A crystal with a wanted change in volume per atom among indium-doped crystals that contain nitrogen

Problem: which of 11 indium-doped crystals that contain nitrogen has a change in volume per atom of 1.2 %, within 0.2 %? The change in volume per atom is calculated for one candidate at a time with MACE-MPA-0 in MACE 0.3.16.

For each candidate, the distance to the site's neighbours from earlier calculations is listed here.

| candidate | crystal structure | defect | mean distance to neighbours (Å) |
|---|---|---|---|
| GaN | zinc blende | In-doped, cell of 32 atoms | 2.1336 |
| CrMo3N4 | P-3m1 | In-doped, cell of 32 atoms | 2.2376 |
| MgCN2 | P6_3/mmc | In-doped, cell of 72 atoms | 2.2761 |
| Hf3Si3N8 | C2 | In-doped, cell of 28 atoms | 2.2160 |
| MgZrN2 | R-3m | In-doped, cell of 28 atoms | 2.3220 |
| Si3N4 | I-43d | In-doped, cell of 28 atoms | 2.0939 |
| BN | zinc blende | In-doped, cell of 54 atoms | 1.9042 |
| Al3GaPN3 | P3m1 | In-doped, cell of 32 atoms | 2.1633 |
| Ti2AlN | P6_3/mmc | In-doped, cell of 32 atoms | 2.9438 |
| Y3SiBrN4 | P-43m | In-doped, cell of 36 atoms | 2.5501 |
| Si5GeN8 | Pm | In-doped, cell of 28 atoms | 2.0446 |

Here we rely on earlier results for indium-doped crystals that contain nitrogen, in which a larger distance to the site's neighbours mostly goes together with a smaller change in volume per atom. For In-doped Hf3Si3N8, the first candidate, the result is 4.7 %. Too high, then. Next is In-doped Y3SiBrN4, whose distance to the site's neighbours of 2.5501 Å is larger, and it yields −0.2 %. Too low, then. Next is In-doped MgZrN2, whose distance to the site's neighbours of 2.3220 Å is smaller, and it yields 1.1 %. Since this crystal meets the target, the search is complete after three runs.